The target is a bulk modulus of 229.1 GPa, within 2.0 GPa. The candidates are 11 crystals of four elements. Each is calculated in turn with PET-MAD-S 1.6+D3(BJ) in UPET.

From earlier calculations we have the following volumes per atom.

\begin{tabular}{lrr}
\hline
candidate & structure & volume per atom (Å³) \\
\hline
Rb4PdPtC4 & C2/m & 25.4 \\
La2SeCl2F2 & R-3m & 22.2 \\
In3SbSe4S2 & Cm & 25.3 \\
ZnAlBS4 & I-4 & 18.4 \\
Ca2Mg4Bi3Sb & Cm & 29.2 \\
Zr4Hf3SnS16 & C2/m & 22.7 \\
Sc3Al4InN8 & R-3m & 9.8 \\
NbReMoS6 & Cm & 18.1 \\
AlAuSeS & Cc & 22.3 \\
In4Te2SeS & Pm & 31.2 \\
HfTiBr6Cl2 & P2 & 29.9 \\
\hline
\end{tabular}

The choice rests on earlier results for crystals of four elements. There, a larger volume per atom mostly comes with a lower bulk modulus.

We start with La2SeCl2F2. The result is 48.4 GPa.

The value falls short of the target. We pick a smaller volume per atom. Sc3Al4InN8 has 9.8 Å³ and yields 229.2 GPa.

This crystal fits. The search is complete after two runs.